**ZrTiSe4 (P2/m): choice of biaxial strain in the (100) plane for a target volume per atom**

The target is a volume per atom of 24.224 Å³ for ZrTiSe4 (P2/m), with a tolerance of 0.050 Å³. The setting varied is biaxial strain in the (100) plane. Each run is an r2SCAN+D3(BJ) calculation in VASP 6.6.1. Calculations can be run at -1.5, -0.75, 0, +0.75 and +1.5 % and at no other settings.

The first calculation is done at 0 %. It gives 23.668 Å³. So far the result is too low. Since stretching a crystal usually gives it more volume, the search moves to +0.75 %. The value there is 23.927 Å³. The last two points, joined by a straight line, meet the target at about +1.61 %. The closest setting on offer is +1.5 %. There the value is 24.190 Å³. This lies close enough to the target of 24.224 Å³. The search stops after three runs.